Search over strain along [11-20] under uniaxial stress for a given transverse strain of LiTaO3 (R3c)

Task: set the strain along [11-20] under uniaxial stress so that the transverse strain of LiTaO3 (R3c) is 0.42 %, within 0.04 %. Method: PBEsol. Program: VASP. Only the settings -2, -1, +1 and +2 % can be computed.

First run at -1 %. Result: 0.21 %. The value so far is too low. Since a crystal that is stretched in one direction usually shrinks across it, the next setting is -2 %. It gives 0.44 %. This lies within the tolerance. The search is complete after two runs.